Searching over the share of Si replaced by Pb for a wanted density of Si2GeSn (Pmm2)

Which share of Si replaced by Pb gives Si2GeSn (Pmm2) a density of 4.199 g/cm³? A result within 0.200 g/cm³ counts as a hit. Runs are made with PBEsol in GPAW 26.7.0. Settings in between cannot be run. The allowed settings are 0, 25, 50, 75 and 100 %.

The first run is at 50 %. It gives 6.110 g/cm³. This value is too high. One run does not show which way to go. So we make a second run at 25 %. It gives 5.348 g/cm³. The direction was right, but the step was too small. The next run is at 0 %. The result is 4.291 g/cm³. The target of 4.199 g/cm³ is met at 0 %, with 4.291 g/cm³. In total we made three runs.